# Finding the strain along [0001] under uniaxial stress that gives ZrCdSeC (P3m1) a chosen uniaxial stress

For ZrCdSeC (P3m1), what strain along [0001] under uniaxial stress gives a uniaxial stress of 0.703 GPa within 0.090 GPa? Calculations with PBE, done in GPAW 26.7.0, will tell us. The calculations can only be run at the following settings: -2, -1, +1 and +2 %.

To start, we try -2 %, which gives -1.086 GPa. The result so far is too low. Since more stretching needs more tensile stress, the next setting should lie on the side that corrects this, so we ran +1 %, which gave 0.416 GPa.

Drawing a straight line through the last two results, we expect the target near +1.6 %. We take the closest setting we can, +2 %, and get 0.717 GPa. This result meets the target within the tolerance, so we stopped the search at this point.